This search goes through 12 crystals of the CsCl type to find one whose mean nearest-neighbour distance is 2.79 Å, within 0.02 Å. Candidates are run one at a time with SCAN in VASP 6.6.1. For every candidate, the mean atomic mass is known beforehand and given below.

```
candidate  mean atomic mass (u)
SrCd                        100
LuHg                        188
TaAg                        144
NbRu                         97
ScCu                         54
IrSi                        110
RhGe                         88
NiSn                         89
NiGe                         66
HfPd                        142
NiSi                         43
ScAu                        121
```

The search is guided by a trend seen in earlier results for crystals of the CsCl type. Those with a higher mean atomic mass mostly also have a larger mean nearest-neighbour distance. For the first candidate, TaAg, the calculation gives 2.82 Å. Since the value is too high, we pick ScAu, whose mean atomic mass is lower at 121 u. The calculation gives 2.91 Å. The result for ScAu moved away from the target, against the rule of thumb, so the mean atomic mass is not all that counts. The search goes on. Since the value is too high, we pick SrCd, whose mean atomic mass is lower at 100 u. The calculation gives 3.47 Å. Here the rule of thumb fails: the result for SrCd lies further from the target. The mean atomic mass is only part of the picture, and the search continues. Since the value is too high, we pick ScCu, whose mean atomic mass is lower at 54 u. The calculation gives 2.80 Å. That settles it after four runs: this crystal is the one we were looking for.